The question here is which of 10 crystals that contain lead reaches a minimum direct gap of 1.790 eV, within 0.070 eV. Candidates are calculated one after the other with PBE, using VASP. Earlier calculations give the volume per atom for every candidate, as shown in the following table.

| candidate | volume per atom (Å³) |
|---|---|
| Zn4Cd2SnPbTe8 (Pm) | 33.86 |
| SnPbBi2O6 (R-3) | 17.05 |
| Sr2SnPbO6 (I4/m) | 14.57 |
| Pb4Te2SeS (P3m1) | 40.10 |
| SrSn2PbO6 (I-42m) | 13.88 |
| GePb4Te2Se3 (Cm) | 31.24 |
| Ti2Pb4Sb2O13 (Imm2) | 14.01 |
| Pb3Se2S (Immm) | 29.07 |
| PbZrO3 (I4/mcm) | 14.44 |
| TiSnPb2O6 (R3m) | 13.52 |

Within crystals that contain lead, previous results show an opposite trend between the two properties: as the volume per atom increases, the minimum direct gap mostly decreases. The next candidate is chosen with this in mind.

The first candidate is Pb4Te2SeS, and its minimum direct gap comes out as 1.004 eV. That is below the target. The next candidate therefore has a smaller volume per atom: Pb3Se2S, at 29.07 Å³, which gives 0.444 eV. The result for Pb3Se2S moved away from the target, against the rule of thumb. So the volume per atom is not all that counts, and the search continues. To bring the result up, the search picks a crystal with a smaller volume per atom: TiSnPb2O6 (13.52 Å³). It gives 2.562 eV. By a linear estimate from the last two results, the target corresponds to a volume per atom near 19.19 Å³. The closest remaining candidate is SnPbBi2O6 (17.05 Å³), which yields 1.790 eV. With this result the search is complete. It took four runs in total.